The aim here is to find, among 9 crystals of four elements, one with a minimum direct gap of 0.7 eV to within 0.1 eV. Each candidate gets its own PBE calculation in Quantum ESPRESSO, one after the other.

For each candidate, the formation energy is known from calculations done before. The values are:

| candidate | structure | formation energy (eV/atom) |
|---|---|---|
| CaHfAl2O6 | Imm2 | -3.08 |
| HfSi2SnO8 | Pmmm | -2.29 |
| AlGaBi2O6 | R-3 | -1.70 |
| Sc2GaInN4 | I-4m2 | -0.80 |
| LaLuSc2O6 | R32 | -3.46 |
| HfAl2CdO6 | P-3m1 | -2.57 |
| ScSbTeS2 | Imm2 | -0.70 |
| Ba2ZrPbO6 | Fm-3m | -2.49 |
| LaGa2BO6 | R32 | -1.99 |

We lean on earlier results for crystals of four elements, in which a higher formation energy mostly goes together with a smaller minimum direct gap.

First up is Sc2GaInN4, with a minimum direct gap of 1.7 eV. The result is above the target, so the next pick has a higher formation energy. That is ScSbTeS2, with -0.70 eV/atom, and it gives 0.7 eV. So this is the crystal we were looking for, and the search ends after two runs.